The aim is to find, among 8 crystals of space group R32, one with a formation energy of −2.16 eV/atom, within a tolerance of 0.09 eV/atom. The calculations use SevenNet-l3i5 in SevenNet and are done one candidate at a time.

For each candidate, the mean nearest-neighbour distance from earlier calculations is as follows.

```
candidate   mean nearest-neighbour distance (Å)
VW2N3                                      2.15
Nb3Ga2W3                                   2.62
CdTiO3                                     2.03
RbZn2BO3F2                                 1.80
YAlO3                                      2.03
CeAl2PbO6                                  2.02
VMo2N3                                     2.14
VCr2N3                                     2.03
```

We rely on a trend seen in earlier results for crystals of space group R32. Those with a larger mean nearest-neighbour distance mostly have a higher formation energy.

Starting with VMo2N3, we obtain −0.60 eV/atom. The value is too high, which points to a smaller mean nearest-neighbour distance. The next choice, RbZn2BO3F2 at 1.80 Å, yields −2.20 eV/atom. The search therefore ends with this crystal.